This search looks for a density of states near the Fermi level of 1.262 states/eV per atom, within 0.030 states/eV per atom, among 10 films that contain titanium. Each candidate is calculated in turn, using PBE in Quantum ESPRESSO.

Earlier calculations give the mean nearest-neighbour distance of every candidate. The values are listed below.

| candidate | crystal structure | film | mean nearest-neighbour distance (Å) |
|---|---|---|---|
| TiN(110) | – | 8 Å, Ti at the surface | 2.03 |
| Ti2SiGe(100) | C2/m | 4.4 Å | 2.63 |
| Ti4C3N(11-20) | R-3m | 4.6 Å | 2.10 |
| TiCu2Mo(100) | Pmn2_1 | 4.4 Å | 2.44 |
| Ti2CrN3(110) | I4/mmm | 6.3 Å | 2.03 |
| TiAl2Cu(100) | Imm2 | 5.5 Å | 2.58 |
| Ti4CN3(11-20) | R-3m | 7.5 Å | 2.04 |
| Hf2TiCN2(010) | Imm2 | 4.5 Å | 2.16 |
| TiSi(010) | Pnma | 7.3 Å | 2.46 |
| TiAl(10-10) | P-3m1 | 5.1 Å | 2.71 |

Among films that contain titanium, a larger mean nearest-neighbour distance mostly goes with a higher density of states near the Fermi level. Earlier results show this, and the search uses it. First we calculate TiCu2Mo(100). The density of states near the Fermi level is 0.840 states/eV per atom. The result is below the target. Next is TiAl(10-10), whose mean nearest-neighbour distance is larger, at 2.71 Å. It gives 1.270 states/eV per atom. TiAl(10-10) meets the target of 1.262 states/eV per atom, with 1.270 states/eV per atom. The search took two runs.